### Screening crystals of space group I-42m by their formation energy

We have 15 crystals of space group I-42m. We want one with a formation energy of -3.228 eV/atom, give or take 0.100 eV/atom. Each candidate is calculated separately with PBE in SIESTA 5.4.2.

Before we start, let us look at what is known. Earlier calculations provide the volume per atom of each candidate. The table lists them.

| candidate | volume per atom (Å³) |
|---|---|
| RbScTa2O6 | 12.61 |
| BaZr2PbO6 | 14.80 |
| SrRu2PbO6 | 12.61 |
| BaSrZr2O6 | 14.65 |
| RbScRu2O6 | 11.95 |
| Zr3HfSe8 | 24.73 |
| Zr3GeO8 | 11.29 |
| ZnAg2SnS4 | 24.10 |
| Cu2ZnSnS4 | 20.59 |
| RbNa3O12 | 14.42 |
| Ga4As3P | 23.41 |
| NaLaZr2O6 | 13.87 |
| Rb3NaO12 | 18.32 |
| Li2TiCu2S4 | 18.80 |
| RbScTi2O6 | 11.57 |

For crystals of space group I-42m, a larger volume per atom mostly goes with a higher formation energy. Earlier results show this. It helps us pick the next candidate.

The search starts at Zr3HfSe8. There the formation energy is -1.121 eV/atom. The target is lower than this. We move to a crystal with a smaller volume per atom. That is BaZr2PbO6, at 14.80 Å³. The result is -3.047 eV/atom. A linear estimate from the last two results places the target near a volume per atom of 13.87 Å³. The closest remaining candidate is NaLaZr2O6, at 13.87 Å³, giving -3.234 eV/atom. This crystal fits. The search is over.